Looking through crystals of three elements for the right minimum direct gap

Goal: find a crystal among 9 crystals of three elements with a minimum direct gap of 0.826 eV ± 0.090 eV. Each candidate gets its own PBE run in GPAW 26.7.0. Before these calculations, the structures had been relaxed with PBEsol. The candidates, with their mean atomic mass, which is known already:

| candidate | mean atomic mass (u) |
|---|---|
| NaRhO2 (R-3m) | 39.47 |
| SiGeS4 (I-4) | 38.16 |
| LiTaO3 (P4/mbm) | 47.18 |
| Tl3AsS3 (R3m) | 112.03 |
| Bi3Se4Br (C2/m) | 127.84 |
| Al4Bi2O9 (Pbam) | 44.66 |
| ScAl2N3 (P6_3mc) | 23.49 |
| HfSi2O6 (C2) | 36.74 |
| Ti2SN2 (Cmc2_1) | 31.16 |

Guide for the choice: in earlier results for crystals of three elements, those with a higher mean atomic mass mostly have a smaller minimum direct gap. ScAl2N3 goes first and comes out at 3.258 eV. That's too high, so next is a crystal with a higher mean atomic mass: LiTaO3, at 47.18 u. It gives 2.768 eV. Too high. Going to a higher mean atomic mass, I picked Tl3AsS3 (112.03 u), which gives 0.770 eV. This result fits, so this crystal is the answer and the search ends.